This section looks for a maximum zone-centre phonon frequency without LO shift of 197 cm⁻¹, to within 10 cm⁻¹, among 11 crystals of two elements. The maximum zone-centre phonon frequency without LO shift of each candidate is computed separately with PET-OMAD-S in UPET 0.3.1. The following table lists the mean atomic mass of each candidate, which is already available.

```json
[
  {"candidate": "HfW2 (cubic Laves)", "mean atomic mass (u)": 182.1},
  {"candidate": "ZrGa3 (Cu3Au type)", "mean atomic mass (u)": 75.1},
  {"candidate": "HfTe2 (Fd-3m)", "mean atomic mass (u)": 144.6},
  {"candidate": "Nb2Mo (Fmmm)", "mean atomic mass (u)": 93.9},
  {"candidate": "TiSi2 (Cmcm)", "mean atomic mass (u)": 34.7},
  {"candidate": "Ta8W (I4/mmm)", "mean atomic mass (u)": 181.3},
  {"candidate": "WP (I4_1md)", "mean atomic mass (u)": 107.4},
  {"candidate": "AlTc2 (I4/mmm)", "mean atomic mass (u)": 73.7},
  {"candidate": "ScIn3 (Cu3Au type)", "mean atomic mass (u)": 97.4},
  {"candidate": "KO (P6_3/mmc)", "mean atomic mass (u)": 27.5},
  {"candidate": "AlPt (CsCl type)", "mean atomic mass (u)": 111.0}
]
```

The choice is guided by earlier results for crystals of two elements, in which a higher mean atomic mass mostly coincides with a lower maximum zone-centre phonon frequency without LO shift. Starting with ScIn3, the result is 185 cm⁻¹. Being below the target, this calls for a lower mean atomic mass. Nb2Mo, at 93.9 u, gives 198 cm⁻¹. This crystal satisfies the tolerance and is the one looked for, and the search concludes after two runs.